Target: Fermi velocity of Si3C (P3m1) equal to 5.049 ×10⁵ m/s, within 0.010 ×10⁵ m/s. The strain along [0001] under uniaxial stress needed is found from PBE calculations in SIESTA 5.4.2. Calculations can be carried out at -0.5, 0, +0.5 and +1 % and at no other settings.

The first run is made at 0 %. Result: 4.842 ×10⁵ m/s. Result too low. A second setting, -0.5 %, is tested to fix the direction. It gives 4.750 ×10⁵ m/s. By a straight line through the two latest results, the target lies at about +1.13 %. The run at +1 %, nearest to it, gives 5.043 ×10⁵ m/s. The result lies within the tolerance of the target, so the search was ended after three runs.

The table below lists each run described above, in the sequence in which it was made.

| strain (%) | mean Fermi velocity (×10⁵ m/s) |
|---|---|
| 0 | 4.842 |
| -0.5 | 4.750 |
| 1 | 5.043 |